A search over strain along [010] under uniaxial stress for a target band gap of Zn3CdTeSe3 (Cm)

We determine the strain along [010] under uniaxial stress for which the band gap of Zn3CdTeSe3 (Cm) equals 1.145 eV within 0.010 eV, and we do so by running HSE06@PBE calculations in GPAW 26.7.0. Before these calculations, we relax the crystal structures with PBEsol. Our runs are limited to the settings -3.6, -2.4, -1.2 and 0 %.

The search starts at 0 %, where the result is 1.214 eV. I start at one end of the range, and the result is too high. This leaves settings on one side only. With -1.2 %, the value becomes 1.144 eV. This meets the target of 1.145 eV within the tolerance, and the search finishes after two runs.